The objective was a strain normal to the plane of 1.063 % (tolerance 0.200 %) for TiZn (CsCl type), adjusted through the biaxial strain in the (001) plane. Runs were done in GPAW 26.7.0 with PBE. Runs were possible only at -1.6, -0.8, +0.8 and +1.6 %.

A first calculation at +1.6 % returned −2.128 %. It was known that a crystal that is stretched in a plane usually gets thinner across it. As the current value was too low, the search moved to −0.8 %, which gave 1.144 %. The result met the target of 1.063 % within the tolerance, so no further runs were made. Interpolated between the runs, exactly 1.063 % would have been reached at about −0.741 %.